### Screening crystals that contain strontium for a target maximum zone-centre phonon frequency without LO shift

This search looks among 16 crystals that contain strontium for one with a maximum zone-centre phonon frequency without LO shift of 1196.0 cm⁻¹, within 40.0 cm⁻¹. Candidates are calculated one by one with MACE-MPA-0 in MACE.

The candidates and their known mean atomic masses are listed below.

```
candidate            mean atomic mass (u)
NaSr2AsCl2 (P-6m2)                     57
SrGaBO4 (Pnma)                         33
SrMgOsO4 (I4mm)                        52
SrHfTiPbO6 (F-43m)                     62
SrTa2SnO6 (P4/mmm)                     66
SrRu2PbO6 (I-42m)                      59
Rb5Sr2As3 (I4/mmm)                     83
SrHfCuO4 (I4mm)                        56
Sr2SbPO6 (Fm-3m)                       42
Sr2MgReS6 (Fm-3m)                      58
Sr3BAsO3 (P6_3/mmc)                    50
Sr2HfPbO6 (C2/m)                       66
Sr2ScNbO6 (Amm2)                       41
SrCaTiPbO6 (I-4)                       48
Sr2MnTeO6 (I4/m)                       45
SrLuGaO4 (I4mm)                        57
```

We choose candidates using a trend in earlier results for crystals that contain strontium. In these, the maximum zone-centre phonon frequency without LO shift is mostly lower when the mean atomic mass is higher.

For SrRu2PbO6, the first candidate, the calculated maximum zone-centre phonon frequency without LO shift is 557.0 cm⁻¹. Too low. A crystal with a lower mean atomic mass is next. SrGaBO4 has 33 u and gives 1221.0 cm⁻¹. The result is close enough to the target of 1196.0 cm⁻¹. This crystal is the answer, found after two runs.